**Which share of Si replaced by Sn gives Si5GeN8 (Pm) the wanted density**

Question: for which share of Si replaced by Sn is the density of Si5GeN8 (Pm) equal to 5.88 g/cm³, within 0.10 g/cm³? I settle it with calculations at the PET-OMAD-S level in UPET 0.3.1. For the calculations, I am limited to 0, 20, 60, 80 and 100 %.

A first run at 80 % yields 5.53 g/cm³.

This is too low, and one run does not tell me which way to go, so I try 20 %. It gives 4.21 g/cm³.

The straight line through the last two runs crosses the target at about 96 %. I therefore calculate at 100 %, the nearest setting, which yields 5.94 g/cm³.

I am now within the tolerance of the target and stop after three runs.